**Finding the biaxial strain in the (001) plane at which Ba3ZrTi2O9 (P4mm) reaches the wanted volume per atom**

At what biaxial strain in the (001) plane does the volume per atom of Ba3ZrTi2O9 (P4mm) come to 13.535 Å³, within 0.020 Å³? The runs below, done with PBEsol in VASP, answer this. Keep in mind that we can run it at 0, +0.75, +1.5 and +2.25 %, and at no other setting.

Starting at 0 %, the result was 13.291 Å³. Up to now the value is too low. It is known that stretching a crystal usually gives it more volume. Following that, the search moves on to +1.5 %, where the result is 13.523 Å³. This result is close enough to 13.535 Å³, so no further runs are needed. The search took two runs in total.